The task is to pick from 14 crystals of space group I-4 one whose mean nearest-neighbour distance is 1.811 Å, to within 0.040 Å. I run PET-MAD-S 1.6 calculations in UPET for one candidate after another. I use the known mean atomic mass of the candidates, given in the following table.

| candidate | mean atomic mass (u) |
|---|---|
| Na2SbPN4 | 31.8 |
| Al4As3PO16 | 25.8 |
| CdAu2SiSe4 | 106.3 |
| Ge5SnN8 | 42.4 |
| Cu2ZnSnSe4 | 78.4 |
| YAlAg2H8 | 28.3 |
| LiGePO4 | 24.9 |
| AlGa4Sb5 | 91.5 |
| BaCaW2O8 | 56.1 |
| YGaAg2H8 | 31.9 |
| ZrSi4GeN8 | 27.7 |
| SrLa4HgSe8 | 105.4 |
| AlGa4As5 | 68.0 |
| AlGa4P5 | 46.1 |

I choose using a trend from earlier results for crystals of space group I-4: where the mean atomic mass is higher, the mean nearest-neighbour distance is mostly larger as well.

My first choice is AlGa4As5, which gives 2.455 Å. The result is above the target. Next I try LiGePO4, whose mean atomic mass is lower (24.9 u), and obtain 1.707 Å. A straight line through the last two results puts the target at a mean atomic mass of about 30.9 u. Of the crystals left, Na2SbPN4 comes nearest (31.8 u), and it gives 1.892 Å. Linear estimate: a mean atomic mass of about 28.8 u. Among the remaining crystals YAlAg2H8 is closest, with 28.3 u, and I find 1.825 Å. This crystal is the answer, and I need no further candidates.